Among 11 crystals that contain lead, a crystal with a band gap of 0.7 eV ± 0.1 eV is sought. Candidates are calculated one by one with HSE03 in VASP 6.6.1. Structures: relaxed with rev-vdW-DF2 prior to the calculations reported here.

For all candidates the mean atomic mass is available in advance, as listed below.

| candidate | mean atomic mass (u) |
|---|---|
| PbSe (Cmcm) | 143 |
| Sn3PbO4 (Cm) | 78 |
| SrPbPI (R3m) | 113 |
| SnPb3O4 (I4mm) | 101 |
| GePbO2 (P4/nmm) | 78 |
| PbS (rock salt) | 120 |
| PbSe (CsCl type) | 143 |
| SnPb3O4 (Imma) | 101 |
| PbSe (rock salt) | 143 |
| TiPbCl6 (R3) | 58 |
| SnPb3O4 (P4mm) | 101 |

In earlier results for crystals that contain lead, mean atomic mass and band gap mostly move in opposite directions, with a higher mean atomic mass corresponding to a smaller band gap. Candidates are chosen accordingly. SnPb3O4 (P4mm) is taken first. Result: 1.5 eV. Since the result exceeds the target, the search turns to PbS, whose mean atomic mass is higher, at 120 u. Its result is 0.8 eV. With a deviation from 0.7 eV inside the tolerance, this crystal is the one sought.